Selection among films with (001) faces by ionisation energy

Calculations with PBE in CP2K 2026.2 are used to find, among 11 films with (001) faces, one with an ionisation energy of 7.60 eV within 0.10 eV. Each calculation treats a single candidate.

From earlier calculations, the mean nearest-neighbour distance of the candidates is as follows.

| candidate | crystal structure | film | mean nearest-neighbour distance (Å) |
|---|---|---|---|
| CaMoO4(001) | I4_1/a | 5.8 Å | 1.88 |
| LuTaO4(001) | P2/c | 7.9 Å | 1.93 |
| BiVO4(001) | I4_1/a | 11.8 Å | 1.84 |
| ZrO2(001) | rutile | 4.8 Å | 2.02 |
| ZrSiO4(001) | I4_1/a | 13.3 Å | 1.75 |
| Sr2Ca3Br10(001) | – | 11 Å, Sr at the surface | 2.93 |
| ZnO(001) | rock salt | 10.7 Å | 2.16 |
| PbSe(001) | rock salt | 15.5 Å | 2.98 |
| Sc2AlN3(001) | Immm | 13.7 Å | 2.11 |
| CaWO4(001) | I4_1/a | 11.5 Å | 1.90 |
| HfO2(001) | I4_1/amd | 13.1 Å | 2.06 |

The selection relies on a trend found earlier for films with (001) faces: a larger mean nearest-neighbour distance mostly accompanies a lower ionisation energy.

The search begins with HfO2(001). Its ionisation energy is 5.93 eV.

This is too low, so a crystal with a smaller mean nearest-neighbour distance is taken next: ZrSiO4(001), with a mean nearest-neighbour distance of 1.75 Å. It gives 7.54 eV.

Since this crystal matches the target of 7.60 eV, the search concludes with it.